The question for Mg3Sb2 (P-3m1) is this: at which biaxial strain in the (11-20) plane does its mean nearest-neighbour distance come to 2.8812 Å, within 0.0008 Å? Calculations with r2SCAN in VASP will tell us. The only settings at which we can run the calculation are -1, -0.5, 0, +0.5 and +1 %.

Starting at 0 %, we obtain 2.8791 Å. So far the result is too low. Physics tells us that stretching a crystal usually moves its atoms apart, and following that hint we move to +0.5 %, where the value comes out at 2.8812 Å. That falls within the tolerance, so no further runs are needed, and the search is complete after two runs.